**The electron affinity of films that contain sulfur and the search for a prescribed value**

An electron affinity of 3.0 eV, within 0.1 eV, is to be found among 12 films that contain sulfur. Calculations with HSE06 in VASP are carried out for one candidate at a time. The crystal structures had been relaxed beforehand with PBE. For each candidate, the band gap has already been calculated. The values are given below.

| candidate | crystal structure | film | band gap (eV) |
|---|---|---|---|
| CdSbS2Cl(001) | Pnma | 6.4 Å | 2.03 |
| Hg3TeSeS(11-20) | P3m1 | 8.9 Å | 1.34 |
| Sn2SeS(11-20) | R-3m | 4.2 Å | 1.90 |
| Pb3TeSeS(11-20) | P3m1 | 4.4 Å | 2.18 |
| In2CS(11-20) | R3m | 7.7 Å | 1.17 |
| Ba2S3(110) | I4_1md | 4.3 Å | 2.74 |
| Pb6SeS5(100) | C2/m | 19.2 Å | 0.85 |
| Pb5Se4S(100) | Immm | 8.7 Å | 1.75 |
| In2S3(0001) | R-3c | 11.9 Å | 1.74 |
| CdHgS2(11-20) | R3m | 4.2 Å | 2.52 |
| Sn2Pb3S5(010) | C2/m | 4.2 Å | 2.26 |
| Pb4SeS3(10-10) | R-3m | 6.2 Å | 0.82 |

For films that contain sulfur, a larger band gap has mostly been found to go with a smaller electron affinity in earlier results, and the choice of the next candidate is guided accordingly.

The calculation is first performed for Hg3TeSeS(11-20), yielding an electron affinity of 4.4 eV. Since the value exceeds the target, a candidate with a larger band gap is chosen, namely Sn2Pb3S5(010) (2.26 eV). The calculation yields 3.0 eV. Since this value lies within the tolerance, the crystal is identified as the one that was sought, two runs having been made in all.